Looking through crystals that contain indium for a given band gap

I looked for a crystal among 12 crystals that contain indium whose band gap is 2.4 eV, allowing 0.1 eV either way, using r2SCAN+rVV10 in VASP on one candidate at a time. The crystal structures were relaxed beforehand with PBE, not with the method used here.

The mean atomic mass is already known for every candidate and is listed below.

| candidate | structure | mean atomic mass (u) |
|---|---|---|
| GaInBiAs | Pmm2 | 117.1 |
| GaIn2Sb2P | Imm2 | 95.6 |
| AlGaInN3 | Pmm2 | 42.3 |
| InBiTeO2 | I4mm | 96.7 |
| Cs4InAgH8 | Cmmm | 54.5 |
| LiMg6InO8 | P4/mmm | 24.7 |
| Mg2VInO6 | Cc | 31.0 |
| Al3InP4 | Amm2 | 40.0 |
| ScAl4InN6 | Cm | 29.3 |
| ZnIn4CdO8 | F-43m | 54.6 |
| Al5InP6 | Cm | 36.3 |
| In5AsP4 | I-4 | 77.3 |

I rely on a trend seen in earlier results for crystals that contain indium: those with a higher mean atomic mass mostly have a smaller band gap.

For InBiTeO2, the first candidate, I get 0.0 eV. To bring the value up I go to a lower mean atomic mass: Mg2VInO6 at 31.0 u gives 2.4 eV. That matches the target of 2.4 eV, so the search ends here after two runs.